Which of 10 films that contain gallium has a surface energy of 0.822 J/m² within 0.040 J/m²? Candidates calculated in turn with r2SCAN+D3(BJ) using the unnamed plane-wave code.

Candidates with their mean nearest-neighbour distance, as calculated before:

```
candidate         crystal structure    film  mean nearest-neighbour distance (Å)
YGaIn2N4(010)                    Cm   7.1 Å                                2.011
GaIn2AsP2(010)                   Cc  18.5 Å                                2.429
AlGaInAs3(010)                 Imm2  10.4 Å                                2.472
GaInP2(11-20)                  P3m1   4.0 Å                                2.338
Sc4AlGaN6(010)                 C2/m  13.8 Å                                2.098
Al3GaO6(11-20)                  R-3   9.8 Å                                1.803
ScGaCu2O4(11-20)              P-3m1   6.2 Å                                1.855
Ga2SiGeO7(010)                   Cm  12.2 Å                                1.722
Ga2O3(100)                     Pbcn   7.4 Å                                1.886
GaAlP2(110)                   I-42d   7.7 Å                                2.325
```

Previous results for films that contain gallium: larger mean nearest-neighbour distance, mostly lower surface energy. Used to order the candidates. First candidate: Ga2SiGeO7(010). Surface energy: 1.698 J/m². Above target. The next candidate, Sc4AlGaN6(010), has a larger mean nearest-neighbour distance of 2.098 Å and returns 3.184 J/m². Away from the target with Sc4AlGaN6(010), contrary to what mean nearest-neighbour distance suggested. Continuing the search. Since the result exceeds the target, AlGaInAs3(010) follows, its mean nearest-neighbour distance being larger at 2.472 Å. The result is 0.846 J/m². Accepted as the crystal looked for. Total: three runs.